Our task is to find, among 12 crystals of space group Pbcm, a crystal whose volume per atom is 13.27 Å³, within 0.40 Å³. We use PBE in VASP and calculate one candidate after another.

Before we start, the table shows the known mean atomic mass of every candidate.

```
candidate  mean atomic mass (u)
PrVSb3                   111.43
Lu2MnAl                  107.97
Li2Dy3Ni2                 88.40
HfMn2Si2                  68.91
HfAl2Ni2                  69.97
TaMn2Si2                  69.40
Lu3Ni2Ge2                112.51
SmVSb3                   113.32
HfCo2Ge2                  88.32
NbFe2Ge2                  69.97
Sm2AlFe                   95.89
LaFeSb3                  112.01
```

We can use a trend seen in earlier results for crystals of space group Pbcm. Those with a higher mean atomic mass mostly have a larger volume per atom, which tells us where to look.

First we calculate HfAl2Ni2 and get a volume per atom of 14.38 Å³. That is too high, so next we try a crystal with a lower mean atomic mass: HfMn2Si2, whose mean atomic mass is 68.91 u. It gives 13.55 Å³. That is the crystal we wanted. The search ends here.